Selecting among crystals that contain aluminium by shear modulus

The search covers 11 crystals that contain aluminium and stops at one whose shear modulus is 24 GPa, within 4 GPa. Calculations use PBE in VASP, one candidate per run.

The table below collects the formation energy of all candidates, as obtained in earlier calculations.

```
candidate           formation energy (eV/atom)
AlGaInAs3 (Imm2)                        −0.340
Al3GaIn2Sb6 (P3m1)                      −0.122
AlBO3 (R-3c)                            −2.711
Al3InO6 (R3)                            −2.599
AlGa2AsP2 (P3m1)                        −0.450
Al6Sb2AsP3 (C2)                         −0.394
Sc4AlN5 (C2/m)                          −1.708
AlGaInP3 (P3m1)                         −0.391
Ta2AlCu (Pmmm)                          −0.065
LuZnAlPd (F-43m)                        −0.622
Al2AsP (P3m1)                           −0.546
```

Earlier results for crystals that contain aluminium show that those with a higher formation energy mostly have a lower shear modulus. The search uses this to choose the next candidate.

1. For Al6Sb2AsP3, the first candidate, the result is 38 GPa.
2. With the value too high, Al3GaIn2Sb6 follows, with a higher formation energy of −0.122 eV/atom. It yields 24 GPa.

That is within the tolerance, which ends the search with this crystal.